### Value of strain along [100] under uniaxial stress giving a required mean nearest-neighbour distance for Si4Ge5Sn (I-4)

The mean nearest-neighbour distance of Si4Ge5Sn (I-4) is to reach 2.427 Å, within 0.001 Å, by choice of the strain along [100] under uniaxial stress. Runs use r2SCAN in VASP. No settings other than -1, 0, +1 and +2 % are available for runs.

Starting at 0 % gives 2.423 Å.

The value so far is too low. Since stretching a crystal usually moves its atoms apart, the next run uses +1 %, which gives 2.427 Å.

Result at +1 %: 2.427 Å. This meets the target of 2.427 Å.